Among 11 point defects in crystals that contain oxygen, we looked for one with a substitution energy of 6.27 eV, allowing 0.20 eV, and evaluated the candidates one by one with MACE-MPA-0 in MACE 0.3.16.

Earlier calculations give the change in volume per atom of each candidate, listed below.

| candidate | crystal structure | defect | change in volume (%) |
|---|---|---|---|
| BaTiO3 | Amm2 | La-doped, cell of 30 atoms | -2.2 |
| HfTiCO | R3m | Zr-doped, cell of 28 atoms | 1.7 |
| ScGa2InO6 | R3 | Cd-doped, cell of 40 atoms | 0.5 |
| Ba2LaCu3O7 | Pmmm | N-doped, cell of 26 atoms | 0.3 |
| Zn5CdO6 | P3m1 | N-doped, cell of 36 atoms | -0.3 |
| ZrHfO4 | P-4m2 | Y-doped, cell of 24 atoms | 3.4 |
| MgZn2O3 | P-3m1 | Sb-doped, +3% biaxial strain in the (0001) plane, cell of 24 atoms | 3.6 |
| Sr2SnO4 | Cmce | Ga-doped, cell of 28 atoms | -1.5 |
| Ga3InO6 | R3 | Si-doped, cell of 40 atoms | -2.3 |
| SiGeSn2O8 | Cmm2 | Bi-doped, cell of 24 atoms | 3.4 |
| SiO2 | P3_121 | Ge-doped, cell of 27 atoms | 0.6 |

For point defects in crystals that contain oxygen, earlier results show a higher substitution energy mostly where the change in volume per atom is larger, so this trend guides the search.

A first calculation for Bi-doped SiGeSn2O8 yields a substitution energy of 2.79 eV.

The result is under the target, so the next choice was Sb-doped MgZn2O3, with its larger change in volume per atom of 3.6 %. It gives 6.31 eV.

That is close enough to the target, 6.27 eV, and the search ends with this crystal after two runs.